The search covers 10 crystals that contain germanium and looks for a minimum direct gap of 3.233 eV within 0.100 eV. Each candidate is calculated in turn with BLYP in SIESTA. Geometries were relaxed with PBE in a preceding step.

Candidates and their known mean atomic mass:

```
candidate          mean atomic mass (u)
Mg2TiGeO6 (R3)                    26.51
Sc2GeTe3Se (Imm2)                 89.19
Zr3Ge3N8 (R3)                     43.12
Si2Ge (P3m1)                      42.93
GeSiC2 (P3m1)                     31.18
Ge3N4 (P6_3/m)                    39.13
Si5Ge (I-4m2)                     35.51
Al2GeSnO6 (R3)                    34.13
TiGeO4 (Cmmm)                     30.75
HfGe3F10 (Pmmm)                   41.88
```

Among crystals that contain germanium, earlier results show that a higher mean atomic mass mostly goes with a smaller minimum direct gap. This guides the choice of candidates.

First, TiGeO4 is calculated. Its minimum direct gap is 1.108 eV. The result lies below the target, so the search moves to a lower mean atomic mass. Mg2TiGeO6, at 26.51 u, gives 3.180 eV. The crystal therefore meets the target 3.233 eV, which completes the search.